Goal: an effective electron mass of 0.313 mₑ ± 0.030 mₑ among 12 crystals that contain silicon. Candidates are calculated one by one (PBE, CP2K 2026.2). All structures had been relaxed with PBEsol first.

The table lists the minimum direct gap of every candidate, as known from earlier calculations.

```
candidate,structure,minimum direct gap (eV)
Si2GeSn3N8,C2,1.27
Mg2SiSnO6,R3,3.80
HfSiGe2O8,I-4,1.82
Cd4SiS6,Cc,1.53
Hf2SiGeO8,Pmmm,1.57
Si2PbN4,P2_1/m,1.22
SiGeSn2O8,Cmm2,1.32
TiSiO4,P-3m1,3.30
Zr2TiSiO8,C2/m,1.50
BaSc2Si2O8,P-3,4.80
SiGeSnPbO8,Imm2,0.44
Li4Hf2SiGeO10,P-4m2,4.96
```

Earlier results for crystals that contain silicon show that those with a larger minimum direct gap mostly have a larger effective electron mass. This guides the choice. For Si2GeSn3N8, tried first, the effective electron mass comes out at 0.222 mₑ. Too low, hence Hf2SiGeO8, with minimum direct gap 1.57 eV, which is larger. It gives 0.337 mₑ. This crystal is therefore the answer, found after two runs.